The aim is to find the share of Fe replaced by Ni at which the net spin moment per atom of Fe (fcc) equals 1.8 μB to within 0.1 μB. Calculations were performed with r2SCAN in the unnamed code. All crystal structures were relaxed beforehand with PBEsol. The computed settings are restricted to 25, 50, 75 and 100 %.

The search starts at 100 %, with a result of 0.7 μB. An end setting was used first and its value is too low. Only one side is left to search, and 75 % comes next, with 1.3 μB.

The last two results, connected by a straight line, meet the target at about 54 %. At 50 %, the closest available setting, the result is 1.7 μB. This value lies within the tolerance of the target, and the search stops here.

The following table lists all runs in chronological order.

| share replaced (%) | net moment per atom (μB) |
|---|---|
| 100 | 0.7 |
| 75 | 1.3 |
| 50 | 1.7 |